## Finding the pressure that gives RuSe2 (Pa-3) a chosen mean nearest-neighbour distance

Calculations with PBEsol in VASP 6.6.1 are used to find the pressure at which the mean nearest-neighbour distance of RuSe2 (Pa-3) comes to 2.446 Å, within 0.001 Å. The available runs cover 0, 1.5, 3, 4.5 and 6 GPa and nothing in between.

The first run, at 0 GPa, gives 2.461 Å.

So far the result is too high, and pressure usually brings the atoms closer together. That points the search toward 3 GPa, where the value becomes 2.446 Å.

This result falls inside the tolerance, and the search stops here.